We look for an elastic constant C13 of 89.02 GPa, within 5.00 GPa, among 10 crystals of space group P-4m2 that contain nitrogen. The candidates are calculated one after the other with PET-MAD-S 1.6, run in UPET. The mean nearest-neighbour distance of each candidate has been calculated before. These results are collected below.

| candidate | mean nearest-neighbour distance (Å) |
|---|---|
| YAlN2 | 2.029 |
| Co2IN | 2.038 |
| NaTiCuN2 | 2.124 |
| ZrHfN2F2 | 2.227 |
| KYCdN2 | 2.465 |
| InAlN2 | 1.975 |
| KTiCuN2 | 2.178 |
| Cu2NF | 1.934 |
| Ga2PN | 2.105 |
| Al2PN | 2.093 |

Earlier results for crystals of space group P-4m2 that contain nitrogen show that those with a larger mean nearest-neighbour distance mostly have a lower elastic constant C13. We use this to guide the choice. Our first calculation is for NaTiCuN2. The elastic constant C13 is 22.19 GPa. Too low. To bring the value up, we move to a smaller mean nearest-neighbour distance. The next candidate is Cu2NF with 1.934 Å, and it gives 95.28 GPa. A straight line through the last two results puts the target at a mean nearest-neighbour distance of about 1.950 Å. Of the crystals left, InAlN2 comes nearest, with 1.975 Å. It gives 139.41 GPa. The result for InAlN2 moved away from the target, against the rule of thumb. So the mean nearest-neighbour distance is not all that matters. The search goes on. We are above the target, so the next crystal should have a larger mean nearest-neighbour distance. Al2PN fits, with 2.093 Å, and gives 112.11 GPa. That is too high, so next we pick a crystal with a larger mean nearest-neighbour distance: Ga2PN, at 2.105 Å. It gives 92.08 GPa. The result lies within the tolerance, so we have found the crystal we wanted after five runs.